Biaxial strain in the (001) plane needed for the target volume per atom of WSi2 (I4/mmm)

Goal: the biaxial strain in the (001) plane at which the volume per atom of WSi2 (I4/mmm) reaches 12.805 Å³, within 0.040 Å³. Calculations with PET-MAD-S 1.6 in UPET 0.3.1 answer this. At present, runs can be done only at -3.6, -2.4, -1.2 and 0 %.

Run 1 at 0 % gives 13.330 Å³.

It is known that stretching a crystal usually gives it more volume. With the value too high, the next setting is −2.4 %, and it gives 12.810 Å³. The result meets the target of 12.805 Å³ within tolerance, and the search is complete.